## Matching a required band gap among crystals that contain tin

Calculations with r2SCAN in VASP 6.6.1, made for one candidate at a time, are to find which of 9 crystals that contain tin has a band gap of 1.0 eV, within 0.1 eV. The crystal structures had been relaxed beforehand with PBEsol. The mean atomic mass of each candidate is already known and is listed below.

\begin{tabular}{lr}
\hline
candidate & mean atomic mass (u) \\
\hline
Pd5PtSn8 (P2/m) & 119.8 \\
InSn (P4/mmm) & 116.8 \\
TaFeSn2O6 (Fm-3m) & 57.0 \\
Si2GeSnO8 (P3) & 31.3 \\
Ge3SnSe3S (Pmm2) & 75.7 \\
SiSn3O8 (C2/m) & 42.7 \\
CrSnO5 (Pm) & 35.8 \\
Cd2SiSnO6 (R3) & 46.8 \\
LaGdRu6Sn4 (P6/mmm) & 114.8 \\
\hline
\end{tabular}

The choice of candidates rests on earlier results for crystals that contain tin: in these, a higher mean atomic mass usually comes with a smaller band gap.

The calculation for the first candidate, Pd5PtSn8, yields 0.0 eV. To raise the value, a crystal with a lower mean atomic mass is needed. Ge3SnSe3S, with 75.7 u, gives 0.0 eV. Too low a result calls for a lower mean atomic mass. The choice falls on SiSn3O8, whose mean atomic mass is 42.7 u, and it gives 2.0 eV. A linear estimate from the last two results places the target near a mean atomic mass of 59.2 u. The closest remaining candidate is TaFeSn2O6, at 57.0 u, which yields 1.0 eV. It is thus the crystal that was looked for.